## Matching a target volume per atom within crystals that contain tantalum

The aim is to find, among 10 crystals that contain tantalum, a crystal with a volume per atom of 16.985 Å³, to within 0.200 Å³. Each candidate is calculated in turn with PBE in Quantum ESPRESSO. Known values of the mean atomic mass for the candidates:

```
candidate           mean atomic mass (u)
TiTaPb2O6 (I4/m)                      74
TaW3 (P2/m)                          183
Ta3Nb2C5 (I4/mmm)                     79
Ta2Ga (P6_3/mmc)                     144
SrLi2TaNbO7 (I4mm)                    41
TaNb3N4 (Pmm2)                        64
TaMo3 (P4/mmm)                       117
Ta5W3 (P2/m)                         182
HfTa2N3 (P-3m1)                       97
TaNbN2 (Pmm2)                         75
```

I rely on a trend from earlier results for crystals that contain tantalum: those whose mean atomic mass is higher mostly have a volume per atom that is larger. The search begins with Ta5W3, with a volume per atom of 17.364 Å³. Above the target, so the next candidate should have a lower mean atomic mass. Ta2Ga, at 144 u, gives 17.043 Å³. Ta2Ga gives 17.043 Å³, close enough to 16.985 Å³. That took two runs in all.